The problem is to find which of 8 crystals of space group I4/mmm that contain ruthenium has a density of states near the Fermi level of 0.643 states/eV per atom, within 0.009 states/eV per atom. The density of states near the Fermi level is calculated with r2SCAN in GPAW 26.7.0, for one candidate at a time. All structures entered the calculations in the form obtained from an earlier relaxation with PBE.

We have at our disposal the mean atomic mass of each candidate, listed in the table below.

```
candidate  mean atomic mass (u)
LaRu2Si2                  79.44
Sr2RuO4                   48.62
LiTlRu2                  103.36
RuPb2O4                   82.78
LaRu2Ge2                  97.26
BaRu2As2                  97.86
LaRu2As2                  98.18
Ni2RuSi6                  43.00
```

For crystals of space group I4/mmm that contain ruthenium, earlier results indicate that the density of states near the Fermi level is mostly higher where the mean atomic mass is higher. The choice of candidate is guided accordingly.

1. Starting with LaRu2Ge2, we obtain 0.433 states/eV per atom.
2. The value lies below the target, which points to a crystal with a higher mean atomic mass. For LiTlRu2, with 103.36 u, the result is 0.645 states/eV per atom.

The value is within the tolerance of the target, and this crystal is the one sought.